Finding a crystal with a wanted longitudinal speed of sound among crystals of two elements

A longitudinal speed of sound of 7.960 km/s, within 0.200 km/s, is wanted from one of 14 crystals of two elements. Calculations with PET-OMAD-S in UPET test the candidates one after another. We already know the mean nearest-neighbour distances from earlier calculations. They are:

```
candidate           mean nearest-neighbour distance (Å)
SrO (rock salt)                                   2.562
VPt (P4/mmm)                                      2.668
AgIr3 (P4/mmm)                                    2.679
YAl2 (cubic Laves)                                2.916
SrCa (P4/mmm)                                     4.015
GaRh (P2_13)                                      2.506
Sc7Ti (P-6m2)                                     3.084
TaAl2 (P6/mmm)                                    2.643
SrCa5 (C2/m)                                      3.880
GeC7 (P-43m)                                      1.643
WMo3 (Fm-3m)                                      2.716
MgH2 (rutile)                                     1.925
Al5W (P6_322)                                     2.740
Li7Sn2 (Cmmm)                                     2.715
```

For crystals of two elements, earlier results show that a larger mean nearest-neighbour distance mostly goes with a lower longitudinal speed of sound. This guides the choice.

SrO is tried first. Its longitudinal speed of sound is 5.641 km/s. The value is too low. Next comes MgH2, whose mean nearest-neighbour distance is smaller, at 1.925 Å. It gives 8.041 km/s. That matches the target of 7.960 km/s. The search ends here.